### Finding the biaxial strain in the (001) plane that gives Rb2PtS2 (Immm) a chosen strain normal to the plane

Goal: a strain normal to the plane of 0.77 % for Rb2PtS2 (Immm), within 0.10 %, by choosing the biaxial strain in the (001) plane. Method: PBE, run in CP2K 2026.2. Runs are available only at -3, -1.5, +1.5 and +3 %.

First run: at +3 %, the result is -1.31 %. At this point the value is too low. A known fact helps here: a crystal that is stretched in a plane usually gets thinner across it. It points the search toward -1.5 %. The value for -1.5 % is 0.80 %. This falls within the tolerance. No further runs are needed.